Task: find the biaxial strain in the (0001) plane at which Mg3Au (P6_3/mmc) has a strain normal to the plane of -1.19 % ± 0.10 %, using SevenNet-l3i5 in SevenNet. Calculations are limited to the settings -1.6, -0.8, +0.8 and +1.6 %.

Starting point: +0.8 %, giving -0.61 %.

The current result is too high. Because a crystal that is stretched in a plane usually gets thinner across it, the step goes to +1.6 %. It gives -1.18 %. That meets the target -1.19 % within the tolerance. Search complete after two runs.